At what strain along [110] under uniaxial stress does the minimum direct gap of CsSnIBr2 (P4/mmm) reach 0.500 eV, to within 0.006 eV? This question is addressed here by calculations with r2SCAN in VASP. The set of settings at which calculations were possible is limited to -2, -1, 0, +1 and +2 %.

The search begins at −2 %, where the value obtained is 0.414 eV.

A value that is too low at an extreme setting leaves only one direction open. Accordingly, 0 % was examined next, and it gave 0.471 eV.

A straight line through the preceding two runs meets the target at approximately +1.0 %. Since +1 % is the nearest setting available, the calculation is made there, giving 0.502 eV.

This lies within the tolerance around the target of 0.500 eV, and the search ends after three runs.